# What biaxial strain in the (100) plane gives Ge2TeS (Cm) the density we are after

At what biaxial strain in the (100) plane does the density of Ge2TeS (Cm) reach 5.766 g/cm³, to within 0.006 g/cm³? Calculations with LDA in VASP answer the question. The choice is limited, as the calculations can be carried out only at -2.25, -1.5, -0.75 and 0 %.

Starting at -2.25 %, we obtain 5.808 g/cm³. Because stretching a crystal usually lowers its density, a value that is too high points towards -0.75 %. Running that setting yields 5.728 g/cm³. A linear estimate from the last two runs points to roughly -1.46 %, so the next run is at -1.5 %, the nearest available, giving 5.768 g/cm³. The result is within the tolerance, so the search finishes after three runs.